Our task is to find a crystal. It should have an effective hole mass of 1.3 mₑ, within 0.1 mₑ. The candidates are 17 crystals of three elements, and we calculate them one by one with PBE in ABINIT. The next table shows one known value per candidate. It is the band gap, taken from earlier calculations.

| candidate | structure | band gap (eV) |
|---|---|---|
| HfSnO4 | P-42_1m | 2.41 |
| Sc5Al3N8 | Pm | 0.49 |
| AlB5N6 | P31m | 5.21 |
| Al3As2P | I-4m2 | 1.49 |
| AlAuO2 | R-3m | 0.55 |
| Al5C3N | P6_3/mmc | 1.42 |
| Ca4TeS3 | Pm-3m | 2.08 |
| Al6P5N | P31m | 1.55 |
| NaLiS | half-Heusler | 3.04 |
| KScBr4 | Cmmm | 2.42 |
| Na3IO | Pm-3m | 2.00 |
| LiGaS2 | R3m | 1.27 |
| NbAlO4 | Cmmm | 1.45 |
| Y2GeS4 | I-4m2 | 1.21 |
| Al5InP6 | P31m | 1.87 |
| Al3SbAs2 | P3m1 | 0.58 |
| Cs2IBr | P4/mmm | 3.66 |

Earlier results for crystals of three elements show a trend. Those with a larger band gap mostly have a larger effective hole mass. We use this to guide our choice.

Let us begin with KScBr4. Its effective hole mass is 2.7 mₑ. This result is too high. So we pick a crystal with a smaller band gap. We choose Sc5Al3N8, whose band gap is 0.49 eV. It gives 0.4 mₑ. By a straight line through the last two points, the target lies near 1.25 eV in band gap. LiGaS2 (1.27 eV) is nearest and gives 0.6 mₑ. This result is too low. So we pick a crystal with a larger band gap. We choose HfSnO4, whose band gap is 2.41 eV. It gives 1.8 mₑ. A linear estimate from the last two results places the target near a band gap of 1.94 eV. The closest remaining candidate is Na3IO, at 2.00 eV, giving 1.3 mₑ. This crystal is the one we wanted. The search ends after five runs.